We want to find the biaxial strain in the (100) plane at which NiPtSi2 (Pmn2_1) has a strain normal to the plane of 1.8 %, to within 0.2 %. The calculations use PBE in the unnamed code. Calculations can be done at -1.6, -0.8, +0.8 and +1.6 % and at no other settings.

Our first calculation is at +0.8 %, and it gives -1.0 %. The current value is too low. From physics, a crystal that is stretched in a plane usually gets thinner across it, so the search moves on to -0.8 %. The result is 0.9 %. Drawing a straight line through the last two results, we expect the target at about -1.56 %. At -1.6 %, the nearest setting we can use, the result is 1.8 %. This lands close enough to 1.8 %, and we stop.